The question for this entry: at which share of Pd replaced by Ni does the lattice parameter b of Ti5Pd3Si8 (Pm) reach 3.6850 Å, within 0.0030 Å? We answer it with PBEsol calculations in VASP 6.6.1. Runs are possible only at 0, 33.3, 66.7 and 100 %.

A first calculation at 33.3 % yields 3.7153 Å. We are above the target and do not yet know which way to move. So the next run is at 100 %, which gives 3.6604 Å. Drawing a straight line through the last two points puts the target near 70 %. So we go to 66.7 %, which gives 3.6850 Å. That is close enough to 3.6850 Å to count, so the search ends after three runs.